### Matching a target Young's modulus within crystals of space group P-43m

Among 12 crystals of space group P-43m, you look for a Young's modulus of 54.8 GPa, with a tolerance of 6.0 GPa. The calculations run one by one in UPET with PET-MAD-S 1.6.

The table below lists the mean nearest-neighbour distance of each candidate, taken from earlier calculations.

\begin{tabular}{lr}
\hline
candidate & mean nearest-neighbour distance (Å) \\
\hline
GaIn3Sb4 & 2.7397 \\
K4SnS4 & 2.7663 \\
Y4P2S3 & 2.6744 \\
Ti4PdPt3Sn4 & 2.6676 \\
B4SbAs3 & 2.1131 \\
Ti4PdPt3Ge4 & 2.5661 \\
Zn3As2P4 & 2.4304 \\
Ga3InAs4 & 2.4911 \\
SiGe7 & 2.4297 \\
NaAg3I4 & 2.8777 \\
Mg3CdTe4 & 2.8018 \\
Ti4PdPt3Si4 & 2.5352 \\
\hline
\end{tabular}

We pick candidates with a simple rule that holds for crystals of space group P-43m: a larger mean nearest-neighbour distance usually comes with a lower Young's modulus. First you compute NaAg3I4 and get 9.6 GPa. To raise the value, you take GaIn3Sb4, with a smaller mean nearest-neighbour distance (2.7397 Å), and obtain 55.7 GPa. That matches the target of 54.8 GPa, and the search ends after two runs.